# Finding the right biaxial strain in the (001) plane for the density of ZnSnAs2 (I-42d)

The question was at which biaxial strain in the (001) plane the density of ZnSnAs2 (I-42d) reaches 5.242 g/cm³, to within 0.005 g/cm³. I've tried to answer it with optPBE-vdW calculations in VASP. I should mention that I'm limited to -1, -0.5, 0, +0.5 and +1 %, and runs at any other setting aren't possible.

At 0 %, the starting point, the result was 5.185 g/cm³. Because stretching a crystal usually lowers its density, a value that is too low tells you which side of the range to search. I therefore went to −1 % and got 5.239 g/cm³. That falls within the tolerance, so no further runs were needed.